Crystals that contain selenium: search for a given band gap

Among 11 crystals that contain selenium, we looked for a band gap of 0.411 eV to within 0.050 eV, calculating one candidate at a time with PBE+D3(BJ) in Quantum ESPRESSO 7.5.

Each candidate's formation energy had been calculated earlier. These values are given below.

```
candidate      structure  formation energy (eV/atom)
CdHgSeS              R3m                      −0.391
GaSe                 R3m                      −0.558
Ga2TeSe2            R-3m                      −0.356
Al2SeS             P-3m1                      −0.780
GaAuSeS            P-6m2                      −0.104
CuSe           NiAs type                      −0.055
GaInSe2           P6_3mc                      −0.492
Cs2HgSe          Heusler                      −0.801
Sb2SeSI2          Pmc2_1                      −0.506
Bi3Sb3Te6SeS2         Cm                      −0.259
ZnPbSe2              R3m                      −0.364
```

Earlier results had shown that, for crystals that contain selenium, the formation energy and band gap mostly move in opposite directions, a higher formation energy going with a smaller band gap. This informed the choice. The first candidate was GaSe, and its band gap came out as 0.780 eV. Too high. The next candidate, CdHgSeS, had a higher formation energy of −0.391 eV/atom and came out at 0.000 eV. Following a straight line through the last two points, we aimed for a formation energy of about −0.479 eV/atom. The nearest remaining crystal, GaInSe2 at −0.492 eV/atom, gave 0.397 eV. The result was within the tolerance, and the search ended with this crystal.